At which strain along [110] under uniaxial stress does the mean nearest-neighbour distance of ScN (rock salt) reach 2.2327 Å, within 0.0020 Å? This is answered by calculations with PBEsol in GPAW. Calculations are available only at the following settings: -3.6, -2.4, -1.2 and 0 %.

The first run, at -2.4 %, gives 2.2110 Å. Result so far: too low. Physical basis for the next step: stretching a crystal usually moves its atoms apart. Next setting: 0 %, giving 2.2323 Å. This agrees with the target of 2.2327 Å to within the tolerance, which ends the search after two runs.